Which of these 14 crystals that contain lanthanum has a density of states near the Fermi level of 0.918 states/eV per atom, within 0.040 states/eV per atom? We find out by calculating density of states near the Fermi level for one candidate after another with r2SCAN in VASP. The geometries come from an earlier relaxation with PBE.

We start from the mean atomic mass of each candidate, which is already known:

| candidate | mean atomic mass (u) |
|---|---|
| LaTiTeO2 (P4/mmm) | 69.3 |
| LaCrPO (P4/nmm) | 59.5 |
| La2RuBiO6 (R3) | 68.4 |
| La2TiCoO6 (Fm-3m) | 48.1 |
| LaTiAl2O6 (P4/mmm) | 33.7 |
| LaHg (CsCl type) | 169.8 |
| LaLuCrGa6 (F-43m) | 87.1 |
| LaFe3Sn2 (P6/mmm) | 90.6 |
| LaRu3Pb2 (P6/mmm) | 142.8 |
| LaY (NiAs type) | 113.9 |
| LaAlAu3Ge (P2/m) | 138.2 |
| LaNiBN (P4/nmm) | 55.6 |
| La2CdSn (Amm2) | 127.2 |
| La2GaCd (Amm2) | 115.0 |

For crystals that contain lanthanum, a higher mean atomic mass has mostly gone with a higher density of states near the Fermi level in earlier results, so that's a useful guide here. Our first calculation is for LaHg, and it gives 1.358 states/eV per atom. The value being too high, the search turns to La2GaCd, which has a lower mean atomic mass (115.0 u). Its calculated value is 0.892 states/eV per atom. This one meets the target of 0.918 states/eV per atom within the tolerance, which makes it the crystal we were after.